Crystals with the antifluorite structure screened for a target elastic constant C11

Out of 12 crystals with the antifluorite structure, one with an elastic constant C11 of 343.84 GPa is wanted, within 10.00 GPa. The elastic constant C11 of each candidate is calculated separately, with PET-OMat-S in UPET 0.3.1.

Previous calculations provide the mean nearest-neighbour distance for all candidates, summarised here.

| candidate | mean nearest-neighbour distance (Å) |
|---|---|
| Ga2Pt | 2.6069 |
| Hg2Pt | 2.8257 |
| In2Cu | 2.7583 |
| Mg2Sn | 2.9467 |
| Cu2C | 2.1534 |
| Ir2P | 2.4207 |
| Cd2Pb | 3.1050 |
| Al2Mo | 2.6309 |
| K2S | 3.2346 |
| Al2Pt | 2.5801 |
| Mg2Pb | 2.9929 |
| Pd2Si | 2.4795 |

In earlier results for crystals with the antifluorite structure, the mean nearest-neighbour distance and the elastic constant C11 mostly move in opposite directions, so that a larger mean nearest-neighbour distance tends to mean a lower elastic constant C11. The candidates are picked with this in mind.

1. A first calculation for Al2Mo gives an elastic constant C11 of 60.23 GPa.
2. The result is below the target. We therefore move to a crystal with a smaller mean nearest-neighbour distance, namely Cu2C (2.1534 Å), which gives 340.70 GPa.

That value is close enough to 343.84 GPa, so this crystal is the one sought, found after two runs.